## Finding the share of Sc replaced by Al that gives ScN (rock salt) a chosen band gap

The aim is to find the share of Sc replaced by Al that brings the band gap of ScN (rock salt) to 1.922 eV, to within 0.200 eV. Calculations use PBEsol in GPAW. Only the settings 0, 25, 50, 75 and 100 % are available for runs.

At 50 %, the first result is 0.598 eV.

Since the result falls short and a single run cannot show the direction, we probe 25 %. The result is 0.291 eV.

Turning back to the other side, a run at 75 % returns 1.950 eV.

This lies within the tolerance of the target, so the search ends after three runs.